For Sc2InN3 (P-3m1), the strain along [0001] under uniaxial stress is sought at which the birefringence comes to -0.0836, with a tolerance of 0.0040. The runs are r2SCAN calculations performed in the unnamed plane-wave code. Only the settings -2, -1, 0, +1 and +2 % are accessible to the calculations.

Starting at +1 %, the calculation returns -0.0294. The value exceeds the target. Since one run does not indicate the direction of change, a second calculation is made at +2 %. It gives -0.0086. The straight line through the two most recent results meets the target at roughly −1.6 %. At −2 %, the nearest setting that can be used, the calculation gives -0.0835. The result is within the tolerance, so the search is complete after three runs.

A complete record of the runs described above, in the order in which they were made, is given in the following table.

\begin{tabular}{lr}
\hline
strain (\%) & birefringence, extraordinary less ordinary index \\
\hline
1 & -0.0294 \\
2 & -0.0086 \\
-2 & -0.0835 \\
\hline
\end{tabular}